Our task is to find, among 13 crystals that contain nitrogen, a crystal whose formation energy is −0.77 eV/atom, within 0.03 eV/atom. Each candidate is calculated in turn with revPBE+D3(BJ), using CP2K 2026.2. We start from values of volume per atom that were already calculated for every candidate:

<table>
<tr><th>candidate</th><th>volume per atom (Å³)</th></tr>
<tr><td>ZnSiN2 (P3m1)</td><td>10.4</td></tr>
<tr><td>Si2GeN4 (P2_1/m)</td><td>11.0</td></tr>
<tr><td>Al3In3As4N2 (P3m1)</td><td>20.7</td></tr>
<tr><td>Ga4InN5 (I-4m2)</td><td>12.3</td></tr>
<tr><td>Ge3N4 (P6_3/m)</td><td>12.5</td></tr>
<tr><td>Si2PbN4 (Cc)</td><td>11.7</td></tr>
<tr><td>Al3SbPN (P3m1)</td><td>18.3</td></tr>
<tr><td>ZnGeN2 (P3m1)</td><td>11.6</td></tr>
<tr><td>LiS3N (R-3c)</td><td>15.8</td></tr>
<tr><td>SiGe5N8 (Pm)</td><td>12.1</td></tr>
<tr><td>AlB2AsN2 (Cm)</td><td>15.0</td></tr>
<tr><td>Al3Sb3As4N2 (P3m1)</td><td>21.4</td></tr>
<tr><td>Si2GeN4 (Cc)</td><td>10.0</td></tr>
</table>

A useful guide comes from earlier results for crystals that contain nitrogen. Those with a larger volume per atom mostly have a higher formation energy, so we pick candidates with this in mind.

1. First we calculate Al3Sb3As4N2 and find 0.15 eV/atom.
2. The value lies above the target. Moving to a smaller volume per atom, we calculate Si2GeN4 (Cc), whose volume per atom is 10.0 Å³, and get −0.76 eV/atom.

The search is finished, since this crystal comes close enough to −0.77 eV/atom. It took two runs.